We want the strain normal to the plane of BaTiO3 (cubic perovskite) to come to 1.22 %, give or take 0.20 %, and we look for the biaxial strain in the (110) plane that does this. Each run is a PBE calculation in Quantum ESPRESSO. Keep in mind that runs are possible only at -3, -1.5, +1.5 and +3 %.

We start at +1.5 % and obtain -0.80 %. At this point the value is too low. Recall that a crystal that is stretched in a plane usually gets thinner across it. Following this, we move to -3 %, which gives 1.82 %. From the last two runs, a straight line suggests -2.0 %. We take the nearest available setting, -1.5 %, and obtain 0.89 %. The target of 1.22 % falls between the results for -3 % and -1.5 %, but both miss it by more than the tolerance. Of the two, -1.5 % is closer, giving 0.89 %. Interpolating linearly between them, we would reach 1.22 % at about -2.0 %.